Exercise: which of 13 crystals that contain gallium has a formation energy of -0.559 eV/atom, within 0.100 eV/atom? The formation energy is calculated with MACE-MPA-0 in MACE, one candidate at a time.

Each candidate's volume per atom is known from earlier calculations and is shown in the table.

| candidate | structure | volume per atom (Å³) |
|---|---|---|
| GaAuS2 | P3m1 | 22.5 |
| ScGaCu2O4 | P-3m1 | 12.4 |
| LiMg2Ga | Heusler | 18.5 |
| LaGaO3 | I4/mcm | 12.1 |
| MgScGaO4 | R3m | 11.6 |
| Al3GaO6 | R3 | 9.0 |
| GaIn2N3 | Cm | 14.5 |
| Ga4GeO8 | C2/m | 11.3 |
| ScGaInAs3 | I4mm | 22.6 |
| HfGa2Co2 | I4/mmm | 14.7 |
| GaCuS2 | I-42d | 19.2 |
| GaCuSe2 | P3m1 | 22.9 |
| Sc3AlGa2N6 | C2/m | 10.7 |

Earlier results for crystals that contain gallium show that those with a larger volume per atom mostly have a higher formation energy. We use this to choose the next candidate.

We start with Al3GaO6. The result is -2.872 eV/atom. We are too low. A crystal with a larger volume per atom should help. GaCuS2 has 19.2 Å³ and gives -0.592 eV/atom. So this is the crystal we wanted. The search took two runs.